The 9 crystals that contain lutetium are searched for a maximum zone-centre phonon frequency without LO shift of 620.09 cm⁻¹, within 30.00 cm⁻¹, by calculating one candidate at a time with r2SCAN in VASP.

The mean nearest-neighbour distance of each candidate is known from earlier calculations:

```
candidate,mean nearest-neighbour distance (Å)
LuSc3N4 (P-43m),2.132
Lu2SeO2 (P-3m1),2.345
LuNiBi (half-Heusler),2.755
LuMgNO (P4/mmm),2.234
LuYAl2O6 (P-3m1),1.924
LuC2 (I4/mmm),1.656
LuHg (CsCl type),3.138
Lu2O3 (P-3m1),2.226
LuScIn2N4 (P2/m),2.306
```

For crystals that contain lutetium, earlier results link a larger mean nearest-neighbour distance mostly to a lower maximum zone-centre phonon frequency without LO shift. The search uses this to choose candidates. Starting with LuYAl2O6 gives 865.74 cm⁻¹. Too high, hence a larger mean nearest-neighbour distance. LuSc3N4, at 2.132 Å, gives 612.66 cm⁻¹. The result is within the tolerance, and this crystal is the one sought.